For LaTe (rock salt), the share of Te replaced by S is varied until the mean nearest-neighbour distance comes to 3.116 Å within 0.050 Å, with each run calculated by WC in Quantum ESPRESSO. The available settings are 0, 33.3, 66.7 and 100 %, and runs at settings in between are not possible.

Starting at 33.3 %, the calculation gives 2.969 Å. Since the value is too low and a single run gives no direction, 66.7 % is tried next, with a result of 2.918 Å. That step went the wrong way, so the next run is at 0 %, on the other side. It gives 3.199 Å. The search ends without a setting that meets the tolerance. Results for the neighbouring settings 0 % and 33.3 % bracket 3.116 Å, yet both miss it. Closest is 0 %, with 3.199 Å, and linear interpolation places the target near 12 %.